The task is to find the pressure at which the lattice parameter b of AlB6N7 (Fmm2) reaches 18.245 Å, within 0.002 Å. We answer this with r2SCAN+D3(BJ) calculations in VASP. In this workflow the setting can take the values 0, 1, 2 and 4 GPa and nothing in between.

Our first setting is 0 GPa. The result is 18.253 Å. The current value is too high. Since pressure usually shortens the lattice parameters, the next setting has to lie on the side that corrects this, which is 1 GPa. It gives 18.244 Å. The result is within the tolerance, which ends the search.